Matching a target formation energy within crystals of space group Cm that contain arsenic

The aim is to find which of 12 crystals of space group Cm that contain arsenic has a formation energy of −0.2904 eV/atom within 0.0100 eV/atom. Calculations with PBEsol in Quantum ESPRESSO treat the candidates one after the other.

Earlier calculations provide the mean nearest-neighbour distance of each candidate, listed in the following table.

```
candidate      mean nearest-neighbour distance (Å)
Ga4SbAs2P                                   2.4244
AlIn4Sb2As3                                 2.6090
Tl3AsSe2S                                   2.6487
In7AsP6                                     2.5484
AlInAuAs3                                   2.4935
Ga6AsP5                                     2.3583
Al5Sb2As3                                   2.5009
MgVAsO6                                     1.7441
Al2GaSb3As4P2                               2.4837
AlGa2In2As3P2                               2.4358
Al4SbAs2P                                   2.4369
In4SbAs2P                                   2.6106
```

The choice follows a trend from earlier results: among crystals of space group Cm that contain arsenic, a larger mean nearest-neighbour distance mostly comes with a higher formation energy.

We start with In7AsP6 and obtain a formation energy of −0.2052 eV/atom. The result lies above the target, which points to Al5Sb2As3 with its smaller mean nearest-neighbour distance of 2.5009 Å. It yields −0.2874 eV/atom. This crystal is therefore the one we look for, and the search ends.